Aim: find the biaxial strain in the (110) plane at which the strain normal to the plane of CsCaCl3 (cubic perovskite) reaches -2.13 %, within 0.20 %. Calculations with r2SCAN+rVV10 in the unnamed plane-wave code answer this. The available settings are -3, -1.5, +1.5 and +3 %. No other setting can be run.

Run 1 is at -3 %. It gives 2.36 %. The value so far is too high. Since a crystal that is stretched in a plane usually gets thinner across it, the next setting is +1.5 %. It gives -1.09 %. The last two runs define a straight line. It meets the target near +2.9 %. The closest setting is +3 %, which gives -2.12 %. The target -2.13 % is met within the tolerance. The search ends here.